The aim here is a density of 7.9 g/cm³ for PtS2 (CdI2 type), accurate to 0.1 g/cm³, and the setting to vary is the biaxial strain in the (10-10) plane. All runs use rVV10 in VASP 6.6.1. We should keep in mind that runs can only be made at the following settings: -3, -1.5, 0, +1.5 and +3 %.

The first calculation is done at 0 %. It gives 7.5 g/cm³. The value so far is too low. Since stretching a crystal usually lowers its density, the next setting should lie on the side this indicates, and so we take −1.5 %, which gives 7.7 g/cm³. A linear estimate from the last two runs puts the target at roughly −3.0 %. The nearest setting is −3 %, which gives 7.9 g/cm³. With this the target of 7.9 g/cm³ is reached within the tolerance, and the search ends after three runs.